### Finding the biaxial strain in the (100) plane at which HfFe2Si2 (Pbcm) reaches the wanted maximum atomic spin moment

Goal: the biaxial strain in the (100) plane at which the maximum atomic spin moment of HfFe2Si2 (Pbcm) reaches 1.13 μB, within 0.01 μB. Calculations with PBE in VASP 6.6.1 answer this. The available settings are limited to -4.5, -3, -1.5 and 0 %.

The first result, at -4.5 %, is 1.06 μB. Since the first run, at an extreme setting, came out too low, settings on only one side are left. Next: -1.5 %, giving 1.14 μB. This is close enough to the target, and the search ends after two runs. Between the runs, linear interpolation places exactly 1.13 μB at about -1.88 %.